Which of 14 crystals of space group Imm2 that contain carbon has a bulk modulus of 124.1 GPa, within 6.0 GPa? The bulk modulus is calculated for one candidate at a time with PET-MAD-S 1.6 in UPET.

For each candidate, the volume per atom is known from earlier calculations. The values follow.

```
candidate     volume per atom (Å³)
TaNbVC3                       10.5
ZrHf4C4N                      12.5
GePb5C4                       21.1
Ti2VCN2                        9.4
TaSi4C5                       11.1
TaNbCN                        11.2
TaNbC2                        11.6
Ge2SnC3                       13.2
Ti2Mo2CN                      12.4
Zr2Hf2NbC3N2                  12.1
HfTaNbC3                      11.5
Hf2GeSnC2                     19.1
Zr4NbC3N2                     12.4
TaNbTeC                       16.6
```

For crystals of space group Imm2 that contain carbon, the bulk modulus mostly falls as the volume per atom rises. Earlier results show this. The choice of the next candidate follows it.

TaSi4C5 is calculated first. It gives 207.8 GPa.

This is too high. A crystal with a larger volume per atom is next: TaNbTeC, with 16.6 Å³. It gives 145.5 GPa.

A linear estimate from the last two results gives a volume per atom of about 18.5 Å³. The closest remaining candidate is Hf2GeSnC2, at 19.1 Å³. The result is 120.0 GPa.

The crystal meets the target. No further candidates are needed.